## Searching crystals that contain antimony for a target bulk modulus

Among 11 crystals that contain antimony, we search for a bulk modulus of 158.63 GPa, with a tolerance of 3.00 GPa. The bulk modulus is calculated for one candidate after another, with MACE-MPA-0 in MACE. For each candidate, the volume per atom is already known from earlier calculations. The table shows these values.

| candidate | volume per atom (Å³) |
|---|---|
| RhIrSb2Se2 (P2_1) | 20.4 |
| Mn2Rh2Pb3Sb (Pm) | 22.3 |
| BaCo2SbAsO8 (R3) | 14.9 |
| InCu2Sb (Pmma) | 19.4 |
| Al2Ga3InSb6 (P31m) | 30.8 |
| Al2In4B2Sb3As5 (Amm2) | 25.8 |
| B6SbAsP4 (C222) | 13.1 |
| AlGa2InSb4 (P1) | 31.3 |
| Cu3Pd3Sb2 (I-4m2) | 15.7 |
| Y4Sb2O (I4/mmm) | 24.4 |
| RbSn2Sb3O12 (R-3) | 17.4 |

I used a trend from earlier results for crystals that contain antimony. In these, a larger volume per atom mostly comes with a lower bulk modulus.

1. Our first candidate is Mn2Rh2Pb3Sb, with a calculated bulk modulus of 66.02 GPa.
2. The value is too low, so the next crystal needs a smaller volume per atom. We try B6SbAsP4 (13.1 Å³) and get 157.96 GPa.

This is within the tolerance. So this crystal is the one, found after two runs.